Finding the share of P replaced by As that gives Al2Ga3P5 (Cm) a chosen band gap

Our task is to find the share of P replaced by As that brings the band gap of Al2Ga3P5 (Cm) to 1.410 eV, within 0.020 eV. Each trial is a calculation with LDA, run in VASP 6.6.1. The choice is restricted. Runs are possible at 0, 40, 60, 80 and 100 %, and not at values in between.

Our first run is at 100 %. It yields 1.053 eV. The opening run, at one extreme of the settings, fell short of the target. Because of this, only settings on one side are left. We try 80 % next and obtain 1.272 eV. From the last two points, a straight line predicts the target at roughly 67 %. At 60 %, the nearest available setting, we get 1.287 eV. That step brought us closer but did not reach the target. We go on to 40 % and obtain 1.314 eV. We moved in the right direction, but not far enough. So we continue to 0 %, which gives 1.423 eV. That is close enough to 1.410 eV, and we can stop here.

For reference, all of these runs are collected in the table that follows. They appear in the order in which they were carried out.

| share replaced (%) | band gap (eV) |
|---|---|
| 100 | 1.053 |
| 80 | 1.272 |
| 60 | 1.287 |
| 40 | 1.314 |
| 0 | 1.423 |